### Search over thickness of a film with (110) faces for a target ionisation energy of InN (zinc blende)

Runs with RPBE in VASP 6.6.1 were carried out on InN (zinc blende) to find the thickness of a film with (110) faces that gives an ionisation energy of 5.101 eV, within 0.010 eV. The crystal structures had been relaxed with PBE before these calculations were made. Runs are possible at 3.6, 7.1, 10.7 and 14.3 Å and at no other settings.

A first run was made at 3.6 Å, giving 5.290 eV. Since the first run, at an extreme setting, gave a value that was too high, the settings on one side only are left. The next run is made with 10.7 Å, giving 5.039 eV. The target lies between the results at 3.6 Å and 10.7 Å, so 7.1 Å was tried next. It gave 5.102 eV. As the target is reached within the tolerance, the search is stopped. Three runs were made in all.

A summary of all runs is given below, arranged in the order of their execution.

| thickness (Å) | ionisation energy (eV) |
|---|---|
| 3.6 | 5.290 |
| 10.7 | 5.039 |
| 7.1 | 5.102 |